### Search over pressure for a target basal-plane lattice thermal conductivity at 300 K in RbYS2 (R-3m)

Using PET-OMAD-S in UPET 0.3.1, the pressure is varied until the basal-plane lattice thermal conductivity at 300 K of RbYS2 (R-3m) lies within 0.1 W/(m K) of 4.7 W/(m K). The available settings were limited to 0, 0.5, 1 and 2 GPa.

A first run is made at 1 GPa and gives 5.4 W/(m K). The result lies above the target. To find out which way to move, the next run is made at 0 GPa, which gives 4.7 W/(m K). Here the target of 4.7 W/(m K) is met within the tolerance, after two runs in total.